The target is a Debye temperature of 163.3 K for HgTe (zinc blende), within 2.0 K, and the setting to be found is the share of Hg replaced by Mg. All runs use PBEsol in Quantum ESPRESSO. Runs are possible at 0, 25, 50, 75 and 100 % and at no other setting.

The search begins at 100 %. The result is 183.0 K.

The starting setting sat at the edge of what is available, and the value it produced is too high. That leaves only settings on one side. Running 75 % next gives 163.4 K.

With this result inside the tolerance, the search for 163.3 K is complete after two runs.